The question is which of 13 point defects in crystals that contain sulfur has a change in volume per atom of 0.993 %, within 0.200 %. The change in volume per atom is calculated with PBE+D3(BJ) in the unnamed code, one candidate after the other. For each candidate, the distance to the site's neighbours is known from earlier calculations. The table shows these values.

| candidate | crystal structure | defect | mean distance to neighbours (Å) |
|---|---|---|---|
| Mo4Te3Se2S3 | Cm | 12.5% P | 2.445 |
| Hf2SeS3 | P3m1 | Cl-doped, cell of 24 atoms | 2.649 |
| NbWSe2S2 | P3m1 | 25% Bi | 3.081 |
| SnS2 | CdI2 type | Al-doped, cell of 27 atoms | 2.459 |
| Ta2Mo2Te3S5 | Cm | Cl-doped, cell of 24 atoms | 2.522 |
| TaSeS | P3m1 | P-doped, cell of 36 atoms | 2.468 |
| Ga3InSe2S2 | P3m1 | Al-doped, cell of 32 atoms | 2.352 |
| WMoSe2S2 | Cm | Sb-doped, cell of 36 atoms | 2.710 |
| TaNbTe2S2 | P-6m2 | 12.5% Br | 2.646 |
| GaInS2 | P-6m2 | 25% Br | 2.871 |
| NbSeS | Pm | 25% Bi | 2.800 |
| TaMoS4 | P-6m2 | Nb-doped, cell of 24 atoms | 2.452 |
| WMoS4 | P-3m1 | Re-doped, cell of 48 atoms | 2.391 |

For point defects in crystals that contain sulfur, earlier results link the two properties. Those with a larger distance to the site's neighbours mostly have a larger change in volume per atom. The next candidate is chosen on this basis.

First candidate: P-doped TaSeS. Result: -1.749 %.

The result is below the target. Next is TaNbTe2S2 with 12.5% Br, whose distance to the site's neighbours is larger, at 2.646 Å. It gives 0.367 %.

Linear estimate: a distance to the site's neighbours of about 2.699 Å. Nearest remaining candidate: Sb-doped WMoSe2S2 (2.710 Å). Result: 1.048 %.

The search is complete. This is the crystal it was looking for.